# Screening single layers for a specified effective hole mass

Which of 13 single layers has an effective hole mass of 0.685 mₑ, within 0.080 mₑ? To find out, the effective hole mass was calculated for one candidate after another with PBE in FLEUR. Before these calculations, the structures were relaxed using a different method, PBEsol.

Values of the band gap from earlier calculations are available for all the candidates and are listed in the table.

```
candidate  band gap (eV)
GaBCO               1.43
NaBiCl4             2.88
ScBCO               0.48
LiBiCl4             2.92
InBCO               0.81
WO2                 1.46
Ga3P2N              1.27
PbI2                2.54
SrIBr               4.49
PbIBr               2.73
PbCl2               3.07
KBiCl4              2.76
SnIBr               2.19
```

Previous results indicate that, for single layers, those with a larger band gap tend to have a larger effective hole mass as well. I used this to select the candidates.

First, InBCO was calculated, and the result is 0.382 mₑ. The value is below the target, so the next candidate has a larger band gap. This is Ga3P2N (1.27 eV), which gives 0.666 mₑ. Since this is within the tolerance, the search ended here with the crystal that was being looked for, having needed two runs.